### Selecting among crystals that contain gallium a crystal with a prescribed longitudinal speed of sound

Among 8 crystals that contain gallium, one is sought whose longitudinal speed of sound equals 3.65 km/s within 0.03 km/s. The candidates are calculated one after the other with HISS in the unnamed plane-wave code.

The values of volume per atom from earlier calculations are collected in the following table.

| candidate | structure | volume per atom (Å³) |
|---|---|---|
| GaInAg2TeSe3 | P1 | 27.657 |
| LiGa2AgSe4 | I-4 | 23.899 |
| Ga2CuAgTe2SeS | P1 | 25.079 |
| BaMgGa3 | I-4m2 | 23.616 |
| Mg2GaAgTe4 | I-42m | 32.025 |
| Y3GaO | Pm-3m | 20.527 |
| LiGaSe2 | I-42d | 23.042 |
| Ga2CuAgTe2S2 | C2 | 24.194 |

Among crystals that contain gallium, the longitudinal speed of sound has in earlier results mostly fallen as the volume per atom rises, and the search is guided accordingly.

Starting with Ga2CuAgTe2S2, the calculated longitudinal speed of sound is 4.13 km/s. The result lies above the target. The next choice is therefore Ga2CuAgTe2SeS, whose volume per atom of 25.079 Å³ is larger. Its result is 3.99 km/s. A straight line through the last two results puts the target at a volume per atom of about 27.228 Å³. Of the crystals left, GaInAg2TeSe3 comes nearest, with 27.657 Å³. It gives 3.63 km/s. As this agrees with the target value of 3.65 km/s within the tolerance, this crystal is the one sought.